The question is which of 11 crystals that contain nitrogen has a volume per atom of 19.3 Å³, within 0.4 Å³. The volume per atom is calculated with PBE in VASP 6.6.1, one candidate at a time. The candidates are listed below together with their known mean atomic masses.

| candidate | mean atomic mass (u) |
|---|---|
| Zn3AsN (Pm-3m) | 57.0 |
| Rb3N (ReO3 type) | 67.6 |
| MgSn2N2 (P3m1) | 57.9 |
| Mo3N (Cu3Au type) | 75.5 |
| Al8N7 (Cm) | 20.9 |
| C3N4 (P-6m2) | 13.2 |
| La3AlN4 (P3m1) | 62.5 |
| ScAl2N3 (P3m1) | 23.5 |
| Li2Ge2N3 (I4/mmm) | 28.7 |
| AlN (P3m1) | 20.5 |
| SiBN (P-6m2) | 17.6 |

Earlier results for crystals that contain nitrogen show that those with a higher mean atomic mass mostly have a larger volume per atom, and this trend guided the choice.

The first candidate is AlN, whose volume per atom comes out as 10.6 Å³. The result lies below the target, and the search moves to a higher mean atomic mass. For Li2Ge2N3 (28.7 u) the calculation yields 11.0 Å³. The value being too low, the search turns to MgSn2N2, which has a higher mean atomic mass (57.9 u). Its calculated value is 19.1 Å³. Its result meets the target of 19.3 Å³ within the tolerance, which identifies it as the crystal sought.